Search among crystals that contain strontium for a set mean nearest-neighbour distance

Target: a mean nearest-neighbour distance of 2.15 Å, within 0.04 Å, for one of 10 crystals that contain strontium. Calculations are done one at a time with r2SCAN in VASP 6.6.1. Already available for all candidates is the mean atomic mass:

| candidate | structure | mean atomic mass (u) |
|---|---|---|
| BaSrTi2O6 | Imm2 | 41.7 |
| Sr2NbAlO6 | P4/mmm | 39.1 |
| BaSr3Ca2Mo2O12 | P-4m2 | 43.2 |
| BaSr2Zr3O9 | P4/mmm | 48.7 |
| Sr2ZrTiO6 | Fm-3m | 41.0 |
| SrSnTe2 | P4/mmm | 115.4 |
| SrSn2 | P6/mmm | 108.3 |
| Sr2AuN | Cmcm | 96.6 |
| SrMnO3 | P6_3/mmc | 38.1 |
| Sr2Pd4SbAs2P | P4mm | 90.3 |

Earlier results for crystals that contain strontium show that those with a higher mean atomic mass mostly have a larger mean nearest-neighbour distance. This guides the choice. First candidate: Sr2AuN, with a mean nearest-neighbour distance of 2.69 Å. To bring the value down, BaSr2Zr3O9 is chosen (mean atomic mass 48.7 u, lower). Result: 2.25 Å. Since the value is too high, a crystal with a lower mean atomic mass is chosen next. This is BaSrTi2O6, with 41.7 u, and it gives 2.08 Å. Drawing a straight line through the two latest points gives a mean atomic mass of roughly 44.6 u. BaSr3Ca2Mo2O12, with 43.2 u, is nearest and yields 2.15 Å. It meets the target of 2.15 Å. This is the crystal sought.